Search over 11 crystals of three elements for a mean nearest-neighbour distance of 2.5094 Å, within 0.0500 Å. Method: rVV10. Program: Quantum ESPRESSO 7.5. One candidate per run. The table lists the mean atomic mass of all candidates, known beforehand.

| candidate | structure | mean atomic mass (u) |
|---|---|---|
| LiLaBr4 | R-3m | 77.58 |
| MoPBr | P-6m2 | 68.94 |
| MgSnS2 | P4/nmm | 51.78 |
| InBiTe3 | Cm | 141.32 |
| Hf2HC | R-3m | 92.50 |
| TiWO5 | I4mm | 44.53 |
| InCuO2 | P6_3/mmc | 52.59 |
| AlGa2N3 | P3m1 | 34.74 |
| AlBP2 | P-6m2 | 24.93 |
| B2AsN | P-3m1 | 27.64 |
| Mo3SnTe8 | Pmm2 | 118.95 |

The choice follows a trend seen in earlier results for crystals of three elements. There, a higher mean atomic mass mostly means a larger mean nearest-neighbour distance.

Run 1 is B2AsN. Its mean nearest-neighbour distance comes out as 1.7159 Å. The result is below the target. Hf2HC has a higher mean atomic mass (92.50 u) and is tried next. It gives 2.2999 Å. By a straight line through the two latest results, the target lies near a mean atomic mass of 115.77 u. Mo3SnTe8 is closest among the rest, at 118.95 u, and gives 2.8197 Å. The search ended without a match after three runs. The results so far and the search rule place the wanted mean atomic mass between 92.50 u and 118.95 u. None of the untried candidates falls in that range. The closest result was that of Hf2HC, with 2.2999 Å.